Calculations with PBEsol in GPAW determine the biaxial strain in its plane at which the mean nearest-neighbour distance of C (single layer) comes to 1.422 Å, within 0.003 Å. Runs are available only at -1.2, 0, +1.2 and +2.4 %.

A first calculation at -1.2 % yields 1.403 Å. So far the value was too low. The next setting, +1.2 %, lies on the side indicated by the fact that stretching a crystal usually moves its atoms apart. Its result was 1.437 Å.

A linear estimate points to roughly +0.1 %, so the next run is at the nearest setting, 0 %. It gives 1.420 Å. The value is close enough to the target, so no further run is needed. The search took three runs.